Finding the biaxial strain in the (0001) plane that gives CaZnCdS3 (P3m1) a target maximum zone-centre phonon frequency without LO shift

Problem: find the biaxial strain in the (0001) plane for which the maximum zone-centre phonon frequency without LO shift of CaZnCdS3 (P3m1) is 332 cm⁻¹, within 1 cm⁻¹. Method: calculations with PBE, carried out in VASP 6.6.1. Keep in mind that the crystal can be computed at -2, -1, 0, +1 and +2 % only.

Starting at 0 %, we obtain 328 cm⁻¹. Since the result is too low and one point alone does not give a direction, a second run follows at +1 %. The result is 324 cm⁻¹. The linear estimate from the last two runs is about -1.0 %. The closest setting we can use is -1 %, and there the result is 332 cm⁻¹. That result is close enough to 332 cm⁻¹, and the search stops after three runs.